### Finding the biaxial strain in the (001) plane at which AlGa5P6 (Cm) reaches a target density

In this protocol the biaxial strain in the (001) plane is varied until the density of AlGa5P6 (Cm), calculated with PET-OMAD-S+D3(BJ) in UPET, matches 4.016 g/cm³ within 0.010 g/cm³. Only the settings -2, -1, 0, +1 and +2 % are admissible in the runs, which means that the search proceeds over these values alone.

The search opens with a run at 0 %, which gives 3.960 g/cm³. As the current result is too low and stretching a crystal usually lowers its density, the search continues on the side this indicates, with −2 %. That run gives 4.076 g/cm³. The linear estimate from the last two runs places the target at roughly −1.0 %, so the next run is made at −1 %, the nearest setting available. It gives 4.018 g/cm³. Since this falls inside the tolerance, the search ends, after three runs in total.

The runs described above are listed in the table below in the order in which they were carried out.

```
strain (%)	density (g/cm³)
0	3.960
-2	4.076
-1	4.018
```